## Finding a given density among crystals that contain selenium

The task is to find, among 12 crystals that contain selenium, one with a density of 7.57 g/cm³, within 0.10 g/cm³. Candidates are calculated one by one with PBE+D3(BJ) in GPAW. Each candidate's mean atomic mass is already available. The table shows it:

```
candidate    structure  mean atomic mass (u)
HfVSe3S           P3m1                 83.07
TiSn2Te3Se3       P3m1                100.56
AlAsSe2S2          P-4                 53.99
HfVSe4            C2/m                 90.89
Zr2TeSe2S         P3m1                 83.34
HfTi2SeS5         P3m1                 57.05
HfSe2         P6_3/mmc                112.14
Sn4SeS7           P3m1                 64.85
ZrHfSe2S2         P3m1                 81.96
W3SnSe3S5         P3m1                 88.95
ZrHfPtSe6         P3m1                104.29
ZrSnSe3S          P3m1                 79.82
```

The choice is guided by earlier results. For crystals that contain selenium, a higher mean atomic mass mostly means a higher density.

First comes Sn4SeS7. The calculated density is 4.72 g/cm³.

Too low. Next comes ZrHfPtSe6, whose mean atomic mass is higher at 104.29 u. Its result is 7.55 g/cm³.

This crystal meets the target. No further candidates are needed.